This search sought the biaxial strain in the (0001) plane giving GaInN2 (P3m1) a minimum direct gap of 1.175 eV, within 0.004 eV. All runs used HSE06@PBE with GPAW. The crystal structures had been relaxed with PBE before these calculations. Runs were possible only at -1, 0, +1 and +2 %.

The search started at 0 %, which gave 1.162 eV. Too low, but one point did not fix the direction. A second run at +2 % gave 1.084 eV.

The result moved away from the target. A run on the other side, at -1 %, gave 1.184 eV. No available setting satisfied the tolerance. The two neighbouring runs, -1 % and 0 %, enclosed 1.175 eV between them. The nearer result belonged to -1 % (1.184 eV), and linear interpolation indicated about -0.6 %.

For reference, each run is listed below in order of execution.

| strain (%) | minimum direct gap (eV) |
|---|---|
| 0 | 1.162 |
| 2 | 1.084 |
| -1 | 1.184 |